**Adjustment of biaxial strain in the (111) plane toward a set minimum optical phonon frequency for Si (diamond)**

The target was a minimum optical phonon frequency of 507 cm⁻¹ for Si (diamond), within 3 cm⁻¹, reached by varying the biaxial strain in the (111) plane. The calculations used PBEsol in VASP. Runs were possible only at -2, -1, +1 and +2 %.

The first run, at −2 %, gave 519 cm⁻¹. The search opened at an extreme setting. The value there exceeded the target, so the next run moved inward to +1 %, which yielded 499 cm⁻¹.

A linear estimate from the last two runs put the target near −0.2 %. The run at −1 %, the closest setting available, gave 513 cm⁻¹. No available setting satisfied the tolerance. The two neighbouring runs, −1 % and +1 %, enclosed 507 cm⁻¹ between them. The nearer result belonged to −1 % (513 cm⁻¹), and linear interpolation indicated about −0.1 %.